Debye temperature of GaAlAs2 (P-4m2) as a function of share of As replaced by P

The question is what share of As replaced by P brings the Debye temperature of GaAlAs2 (P-4m2) to 458 K, give or take 6 K. It is settled by r2SCAN calculations in the unnamed code. No setting other than 0, 25, 50, 75 and 100 % can be run.

Starting at 0 %, the value comes out at 373 K. 25 % comes next and gives 398 K. The opening run, made at the end of the range, came out too low, which left only one direction to search. On a linear estimate the target lies at about 85 %. The nearest setting that can be used is 75 %. It gives 458 K. This is close enough: 458 K at 75 %. Three runs were needed.